Candidates among films that contain arsenic with a prescribed electron affinity

To find a crystal with an electron affinity of 2.79 eV (tolerance 0.04 eV) among 8 films that contain arsenic, we calculated candidates individually with HSEsol in VASP. For the geometries, we relied on an earlier relaxation with PBEsol.

Values of the band gap from earlier calculations are available for all candidates and are collected in the table below.

| candidate | crystal structure | film | band gap (eV) |
|---|---|---|---|
| In3As2P(11-20) | P3m1 | 8.5 Å | 1.6 |
| Ga3SbAs2(11-20) | P3m1 | 6.2 Å | 0.7 |
| NaBeAs(11-20) | P6_3/mmc | 7.6 Å | 2.3 |
| CdGeAs2(110) | – | 8 Å, As at the surface | 1.1 |
| Ga2In2AsPN2(11-20) | – | 7 Å, P at the surface | 0.4 |
| Ga3SbAsP(11-20) | P3m1 | 6.1 Å | 0.7 |
| PaSbAs(100) | – | 9 Å, As at the surface | 0.4 |
| SrCd2As2(0001) | P-3m1 | 22.0 Å | 1.0 |

Guided by earlier results for films that contain arsenic, candidates were chosen on the basis that a larger band gap mostly goes with a smaller electron affinity among them.

The first candidate, PaSbAs(100), gives an electron affinity of 4.03 eV. With the value above the target, we turned to In3As2P(11-20), whose band gap is larger at 1.6 eV, giving 3.84 eV. Next, NaBeAs(11-20) was chosen for its larger band gap of 2.3 eV, since the previous value was too high. It yields 2.78 eV. Accordingly, this is the crystal being sought, found after three runs.